Setting the effective electron mass of HfO2 (P2_1/c) through the biaxial strain in the (001) plane

This section determines, by calculation with PBE in CP2K, the biaxial strain in the (001) plane that gives HfO2 (P2_1/c) an effective electron mass of 1.43 mₑ to within 0.01 mₑ. The crystal structures had previously been relaxed with r2SCAN. At settings other than -1.2, 0, +1.2 and +2.4 %, no runs could be done.

A first run is made at 0 %. It gives 1.35 mₑ. The value lies below the target. To establish the direction of change, a further run is made at +1.2 %, which yields 1.39 mₑ. By a linear estimate based on the last two runs, the target lies at about +2.4 %. The next run is therefore at +2.4 %, with the result 1.43 mₑ. This result is close enough to the target of 1.43 mₑ, so the search stops here, after three runs in total.